Determination of the pressure that gives MgSiO3 (R-3) the required lattice parameter a

The pressure is varied until the lattice parameter a of MgSiO3 (R-3) equals 4.7425 Å to within 0.0040 Å. Each run is a calculation with rigid-ion Morse in LAMMPS. Calculations are available only at the following settings: 0, 3, 6, 9 and 12 GPa.

Starting at 0 GPa, the value obtained is 4.8191 Å. At this stage the result is too high. It is known that pressure usually shortens the lattice parameters. The search therefore moves to 3 GPa, where the calculated value is 4.7970 Å. A linear estimate based on the last two results places the target near 10.4 GPa. The run is made at the closest available setting, 9 GPa, and yields 4.7586 Å. The straight line through the two latest results crosses the target at about 11.5 GPa. Accordingly, the next run is made at 12 GPa, the closest available setting. It gives 4.7414 Å. As this lies within the tolerance, the search terminates here.